The question was at which pressure the maximum zone-centre phonon frequency without LO shift of SiGeSn2 (P-4m2) would reach 358.27 cm⁻¹, within 2.00 cm⁻¹. Calculations with PBE+D3 in VASP were used to answer it. No settings other than 0, 1.5, 3, 4.5 and 6 GPa could be used for the runs.

At 1.5 GPa, the first calculation yielded 327.76 cm⁻¹.
The value was too low. Since one run alone did not indicate the direction, a second one followed at 0 GPa, giving 317.54 cm⁻¹.
By a linear estimate through the last two points, the target lay at about 6.0 GPa. At 6 GPa, the nearest setting that could be used, the result was 365.84 cm⁻¹.
A straight line through the last two runs reached the target at about 5.1 GPa. The nearest available setting was 4.5 GPa, which gave 357.12 cm⁻¹.
It fell within the tolerance, so the search stopped at this point.